# Strain along [0001] under uniaxial stress as a means of setting the volume per atom of MgZnSe2 (R-3m)

This section determines the strain along [0001] under uniaxial stress at which MgZnSe2 (R-3m) attains a volume per atom of 20.279 Å³, within 0.020 Å³, using PBE calculations carried out in VASP. Calculations are available at -2, -1, 0, +1 and +2 % and at no other settings.

We begin at 0 %, where the calculation yields 20.155 Å³. The value so far is too low. Since stretching a crystal usually gives it more volume, the next setting is +1 %, which gives 20.265 Å³. With this result inside the tolerance, the search stops here, having taken two runs.